I wanted to find which of 10 crystals of space group I-4 has a band gap of 1.76 eV, within 0.07 eV, calculating the band gap for one candidate at a time with HSE06 in VASP. I took the structures from an earlier relaxation at the r2SCAN level. The table below lists the mean atomic mass of each candidate, which was already known.

| candidate | mean atomic mass (u) |
|---|---|
| GaAgSiSe4 | 74.51 |
| MgHg4S5 | 98.70 |
| ZrZnCu2Se4 | 74.95 |
| InCuGeSe4 | 80.98 |
| CuAgHgGeSe4 | 95.06 |
| BeAg2PbSe4 | 93.48 |
| YAlIn2N4 | 50.19 |
| CuAgHgSnTe4 | 125.14 |
| ZrAlAgTe4 | 105.21 |
| Zn2SiSnAs4 | 72.16 |

For crystals of space group I-4, earlier results show that a higher mean atomic mass mostly goes with a smaller band gap, and I choose the next candidate on that basis.

I started with CuAgHgSnTe4 and obtained 0.27 eV. Since the value falls short of the target, I took InCuGeSe4, whose mean atomic mass is lower at 80.98 u. The result was 1.74 eV. This crystal is the one I was looking for.